We now ask at which strain along [0001] under uniaxial stress the c-axis lattice thermal conductivity at 300 K of GaBO3 (R-3c) reaches 19.30 W/(m K), to within 0.20 W/(m K), and we answer this with calculations using PBEsol in VASP 6.6.1. Here the choice is limited: a run can be performed at -1.6, -0.8, 0, +0.8 and +1.6 %, and at no other setting.

Starting at 0 %, we obtain 17.42 W/(m K). The value is below the target, but from one run alone we cannot tell in which direction to go. A second run at +0.8 % gives 16.44 W/(m K). Fitting a straight line to the last two points, we expect the target at about -1.53 %, so the next run is at -1.6 %, the nearest available setting. It yields 19.28 W/(m K). That falls within the tolerance, so no further runs are needed, and the search is complete after three runs.

To summarise the procedure, the table lists every run described so far, in the sequence in which it was performed.

```json
[
  {"strain (%)": 0, "c-axis lattice thermal conductivity at 300 K (W/(m K))": 17.42},
  {"strain (%)": 0.8, "c-axis lattice thermal conductivity at 300 K (W/(m K))": 16.44},
  {"strain (%)": -1.6, "c-axis lattice thermal conductivity at 300 K (W/(m K))": 19.28}
]
```